## Target volume per atom for WN (WC type): search over biaxial strain in the (0001) plane

Task: find the biaxial strain in the (0001) plane at which the volume per atom of WN (WC type) reaches 10.079 Å³, within 0.020 Å³. Each run calculates the volume per atom with LDA in SIESTA 5.4.2. Calculations can be run at 0, +1, +2 and +3 % and at no other settings.

The first run, at 0 %, gives 9.954 Å³.
The current value is too low. Since stretching a crystal usually gives it more volume, the next run uses +1 %, which gives 10.079 Å³.
This is within the tolerance, so the search ends.